## Finding the share of Al replaced by Ga that gives Al4InN5 (R-3m) a chosen lattice parameter a

Let's find the share of Al replaced by Ga at which the lattice parameter a of Al4InN5 (R-3m) hits 5.20 Å, within 0.01 Å. We use VASP with PBEsol for each run. The settings we can run are 0, 37.5, 62.5, 75 and 100 %, and those are the only ones available to us.

Starting at 100 %, we get 5.28 Å.

Since the first run sat at one end of the range and its value was already too high, there is only one direction left to go. So we move to 75 %, which gives 5.24 Å.

Closer, but not there yet. Going further, to 37.5 %, gives 5.17 Å.

If we draw a straight line through the last two points, it hits the target near 54 %. So we run at 62.5 %, the closest available setting, and get 5.22 Å.

The settings 37.5 % and 62.5 % are next to each other, and the target of 5.20 Å falls between their results. Neither is close enough. The better of the two is 62.5 %, giving 5.22 Å. If we join the two results with a straight line, it reaches the target at about 53 %.